**Finding the strain along [001] under uniaxial stress that gives InAlSb2 (P-4m2) a chosen minimum direct gap**

I want to find the strain along [001] under uniaxial stress at which InAlSb2 (P-4m2) has a minimum direct gap of 0.466 eV, within 0.006 eV. For this I use PBEsol in FLEUR. For this question I work with the settings 0, +0.8, +1.6 and +2.4 % only, because those are the ones at which a run can be done.

At 0 % I obtain 0.540 eV.

My first run used a setting at one end of the range, and the value came out too high. That leaves settings on one side only, so I try +1.6 % next, which gives 0.469 eV. The result lies within the tolerance of the target, so I am done after two runs.